**Adjusting the share of Se replaced by S to reach a required band gap of As2Se3 (C2/m)**

At which share of Se replaced by S does the band gap of As2Se3 (C2/m) come to 0.719 eV, within 0.020 eV? This was determined from PBE+D3(BJ) calculations in VASP. The available settings are limited to 0, 33.3, 66.7, 83.3 and 100 %.

Starting at 100 %, the result is 0.849 eV.

The first run was made at an extreme of the available settings, and its result was too high. Only settings on one side therefore remain, so 66.7 % was tried next. This gave 0.730 eV.

That lies within the tolerance, and no further runs were needed.